Target: a mean nearest-neighbour distance of 2.16 Å, within 0.03 Å. Candidates: 9 crystals of space group Imma that contain oxygen. Each is calculated in turn with vdW-DF-cx in SIESTA. The following table gives each candidate with its mean atomic mass, known beforehand.

| candidate | mean atomic mass (u) |
|---|---|
| LaYI2O2 | 86 |
| WMoO6 | 47 |
| LaGaO3 | 51 |
| CrFe2O4 | 33 |
| BaZrO3 | 55 |
| MgAlGaO4 | 26 |
| Bi2BrClO2 | 94 |
| ZnAlGaO4 | 32 |
| CrWO6 | 41 |

Earlier results for crystals of space group Imma that contain oxygen show a trend. Those with a higher mean atomic mass mostly have a larger mean nearest-neighbour distance. This guides the choice of candidates.

The first candidate is Bi2BrClO2. Its mean nearest-neighbour distance comes out as 2.60 Å. The last result is too high. A crystal with a lower mean atomic mass is next. This is LaGaO3, with a mean atomic mass of 51 u. It gives 2.07 Å. A straight line through the last two results puts the target at a mean atomic mass of about 58 u. Among those left, BaZrO3 comes nearest, at 55 u. It gives 2.26 Å. After three runs, the search is closed without a result. By the guiding rule and the values obtained, the wanted crystal should have a mean atomic mass between 51 u and 55 u. No remaining candidate has a mean atomic mass in that range. The nearest value came from LaGaO3, at 2.07 Å.